The search covers 8 point defects in crystals that contain molybdenum. The target is a change in volume per atom of 0.943 % with a tolerance of 0.100 %, and each candidate is calculated singly with PBE+D3(BJ) in GPAW 26.7.0. Previous calculations have determined the distance to the site's neighbours of all candidates. The table gives these results.

\begin{tabular}{lrrr}
\hline
candidate & crystal structure & defect & mean distance to neighbours (Å) \\
\hline
W3MoTe4Se4 & Pmm2 & 25\% Bi & 2.92 \\
WMo3SeS7 & P3m1 & 11.1\% Re & 2.38 \\
WMoTe2S2 & P3m1 & As-doped, cell of 36 atoms & 2.57 \\
TaMoSe4 & P-6m2 & Te-doped, cell of 24 atoms & 2.76 \\
WMoTeS3 & P3m1 & 16.7\% Cl & 2.58 \\
WMoSe2S2 & P-6m2 & P-doped, cell of 24 atoms & 2.43 \\
ReMo3Se4S4 & Pm & 25\% Br & 2.85 \\
TaMoSeS3 & P3m1 & 8.33\% As & 2.53 \\
\hline
\end{tabular}

In point defects in crystals that contain molybdenum, the change in volume per atom has mostly increased with the distance to the site's neighbours in earlier results. The search relies on this tendency when choosing candidates.

The search starts with P-doped WMoSe2S2, which gives −0.933 %. This result is too low. A crystal with a larger distance to the site's neighbours is taken next. This is WMoTeS3 with 16.7% Cl, with a distance to the site's neighbours of 2.58 Å, and it gives 0.916 %. This crystal is therefore the one sought, and the search ends.